The task is to find the strain along [11-20] under uniaxial stress at which the volume per atom of ScInO3 (R32) reaches 12.236 Å³, within 0.004 Å³. Each run is a PET-OMAD-S calculation in UPET. Only the settings -0.8, 0, +0.8 and +1.6 % are supported for runs.

A first calculation at 0 % gives 12.178 Å³.

The current value is too low. Since stretching a crystal usually gives it more volume, the next run uses +0.8 %, which gives 12.205 Å³.

A straight line through the last two runs reaches the target at about +1.72 %. The nearest available setting is +1.6 %, which gives 12.235 Å³.

The target of 12.236 Å³ is met within the tolerance after three runs.

All runs from the steps above are collected in the following table in chronological order.

```json
[
  {"strain (%)": 0, "volume per atom (Å³)": 12.178},
  {"strain (%)": 0.8, "volume per atom (Å³)": 12.205},
  {"strain (%)": 1.6, "volume per atom (Å³)": 12.235}
]
```